Which of 9 crystals that contain bismuth has a mean nearest-neighbour distance of 1.937 Å, within 0.020 Å? To find out, the mean nearest-neighbour distance is calculated with MACE-MPA-0 in MACE 0.3.16 for one candidate at a time. The mean atomic mass of each candidate is already known and is listed in the table below.

```
candidate     structure  mean atomic mass (u)
ScMn2BiO6            R3                  46.0
Co3BiO8            R-3m                  42.8
Ni6Ag2BiSb         Pmm2                  89.9
ScGaBi2O6            R3                  62.9
Ge4Bi3SbTe10         Pm                 128.6
AlBiO4              I-4                  50.0
TaPb2BiO6          C2/m                  90.0
Ca2CuBiO4        P4/mmm                  52.1
TiBiO3             P4mm                  61.0
```

We know from earlier results that, within crystals that contain bismuth, a higher mean atomic mass usually comes with a larger mean nearest-neighbour distance, and we let this guide the choice. We begin with ScGaBi2O6, whose mean nearest-neighbour distance comes out at 2.071 Å. This is too high, so the next candidate should have a lower mean atomic mass. We take Ca2CuBiO4, with a mean atomic mass of 52.1 u, and obtain 2.253 Å. For Ca2CuBiO4 the value has moved the wrong way, although the mean atomic mass suggested otherwise. This is a reminder that the mean atomic mass is only a rough guide, and the search continues. Since the value is too high, we choose Co3BiO8, which has a lower mean atomic mass of 42.8 u. The calculation yields 1.924 Å. This is close enough to the target of 1.937 Å, so this is the crystal we set out to find.